This memo describes a search among 14 crystals that contain tantalum for a crystal whose mean nearest-neighbour distance is 2.755 Å, within 0.020 Å. Each candidate is calculated in turn with HSE06 in the unnamed code. The known mean atomic mass of all candidates is listed below.

| candidate | mean atomic mass (u) |
|---|---|
| TiTa4Mo (C2/m) | 145 |
| KBaTa2O6 (Fm-3m) | 63 |
| Ta6AlNi (Pm-3) | 146 |
| Ta2GaC (R3m) | 111 |
| TaV3C4 (Pm-3m) | 48 |
| TaVC2 (P4/mmm) | 64 |
| TaAg4 (I4/m) | 122 |
| TaMoCN (R3m) | 76 |
| TaN (WC type) | 97 |
| TaMo3 (Fm-3m) | 117 |
| SrTaO3 (cubic perovskite) | 63 |
| TaAl3 (I4/mmm) | 65 |
| TaAl2W5 (P-4m2) | 144 |
| Li2TaNbSe6 (R3) | 76 |

For crystals that contain tantalum, earlier results indicate that the mean nearest-neighbour distance is mostly larger where the mean atomic mass is higher. The choice of candidates follows this trend.

First, SrTaO3 is calculated, giving 2.179 Å. This is too low, so the next candidate has a higher mean atomic mass: TiTa4Mo, whose mean atomic mass is 145 u. It gives 2.739 Å. The result lies within the tolerance, which makes this the crystal the search set out to find.